## Finding the number of layers at which AuBr (P4_2/ncm) reaches a target band gap

In this section I look for the number of layers that brings the band gap of AuBr (P4_2/ncm) to 1.76 eV, within 0.01 eV, with calculations done in GPAW 26.7.0 at the MS2 level. These calculations start from crystal structures which had been relaxed with r2SCAN+D3(BJ) beforehand. Only the settings 1, 2, 3 and 4 layers were available for the runs.

At 3 layers, the first calculation gives 1.78 eV. Because the value is too high and the direction is not yet known, the next run was made at 1 layer, and it gives 2.15 eV. Because the last step was in the wrong direction, 4 layers, on the opposite side, was tried next, and it gives 1.76 eV. That is within the tolerance, so this run concluded the search.

For reference, every run from this search is collected in the following table, in the order they were made.

```
layers	band gap (eV)
3	1.78
1	2.15
4	1.76
```